Finding the biaxial strain in the (11-20) plane that gives AlGaB3N5 (R3m) a chosen in-plane stress

The question is which biaxial strain in the (11-20) plane brings the in-plane stress of AlGaB3N5 (R3m) to 4.6 GPa, within 1.0 GPa. Calculations with PBEsol in VASP answer it. The available settings are -1.5, -0.75, +0.75 and +1.5 %. No others can be run.

Starting at −0.75 % yields −5.0 GPa. The value so far is too low. It is known that more stretching needs more tensile stress. This points to +1.5 %. The run there gave 8.9 GPa. Fitting a straight line to the last two points puts the target at about +0.80 %. The run at +0.75 %, the nearest option, gives 4.7 GPa. The result lies within the tolerance. No further runs are needed.